We seek the pressure for which the calculated minimum direct gap of Ba2ZrTiO6 (Fm-3m) equals 2.465 eV within 0.010 eV. All runs use PBE in VASP. Runs can be carried out at 0, 5, 10, 15 and 20 GPa, and at no other setting.

Starting at 0 GPa, the calculation gives 2.270 eV. An extreme setting was used first, and the value it produced is below the target. Because no setting lies further out, the search proceeds inward to 5 GPa, which gives 2.346 eV. A straight line through the last two points puts the target near 12.8 GPa. We run at 15 GPa, the nearest available setting, and obtain 2.469 eV. Since this value is within the tolerance, no further run is needed. In total, the search took three runs.